In this protocol the density of 9 crystals of space group C2/m that contain phosphorus is calculated one crystal after the other with r2SCAN in VASP 6.6.1 until one of them reaches 7.3 g/cm³ within 0.2 g/cm³. To guide the search, we use the mean atomic mass, which is known for each candidate and is shown below.

```
candidate,mean atomic mass (u)
Sb4PIO4,70.89
CaAsP2,44.24
Au4PIO4,100.97
Mg2P2O7,20.23
CaZrPd4P4,68.09
CaTiPd4P4,63.75
TaNb3P4,72.95
CaHfPd4P4,76.81
LiPSe2,48.96
```

The choice of candidate follows a trend seen in earlier results for crystals of space group C2/m that contain phosphorus: where the mean atomic mass is higher, the density is mostly higher as well.

As the first candidate we take LiPSe2. Its density comes out at 3.7 g/cm³.

To raise the value toward the target, a crystal with a higher mean atomic mass is chosen next: CaHfPd4P4, at 76.81 u, which gives 7.6 g/cm³.

From the last two results on a straight line, the target lies at about 74.67 u in mean atomic mass. The run on TaNb3P4 (72.95 u) gives 7.4 g/cm³.

This lies within the tolerance around the target of 7.3 g/cm³, so this crystal is the one sought, found after three runs.